Which of the crystals that contain magnesium has the minimum direct gap we want

Take 9 crystals that contain magnesium. We're looking for a minimum direct gap of 3.0 eV, to within 0.1 eV. We compute one candidate at a time, with PBE0 in VASP. We didn't relax the structures in this step. They'd been relaxed with PBEsol before.

What we know going in is the mean atomic mass of every candidate:

```
candidate,structure,mean atomic mass (u)
MgZnGeO3,P3m1,35.1
MgZnCd2Se4,P3m1,78.8
Mg3ZnO4,P3m1,25.3
MgZnCd2S4,P3m1,55.3
YMgGaSnN4,Pm,44.7
Mg3Hf2O7,Cmc2_1,45.2
MgZnCd2O4,P3m1,47.3
Mg2SiSnSb4,I-4,85.3
MgZnCd2Te4,P3m1,103.1
```

In crystals that contain magnesium, earlier results link the two the other way round. A higher mean atomic mass mostly means a smaller minimum direct gap. We let that steer the choice.

1. First candidate: MgZnCd2O4. Result: 2.2 eV.
2. That's below the target. We go for a lower mean atomic mass: MgZnGeO3, with 35.1 u. Result: 2.6 eV.
3. The value is too low, so we move to a lower mean atomic mass. We take Mg3ZnO4 (25.3 u) and get 4.7 eV.

Here is where the search stands after three runs. Going by the results and the rule that guided us, the crystal we want should have a mean atomic mass between 25.3 u and 35.1 u. No candidate left to try sits in that window. The closest result was for MgZnGeO3, with 2.6 eV.